# Which biaxial strain in the (100) plane gives the target minimum direct gap in BiI (C2/m)

Aim: find the biaxial strain in the (100) plane at which BiI (C2/m) has a minimum direct gap of 0.51 eV, within 0.01 eV. Method: PBE+D3(BJ), run in VASP. The choice is restricted to 0, +0.8, +1.6 and +2.4 %.

A first run is made at 0 %. It gives 0.60 eV.

Since the first run sat at the edge of the available settings and its value was too high, the remaining settings all lie on one side. Of these, +0.8 % is tried next and gives 0.51 eV.

That meets the target of 0.51 eV within the tolerance, so no further runs are needed.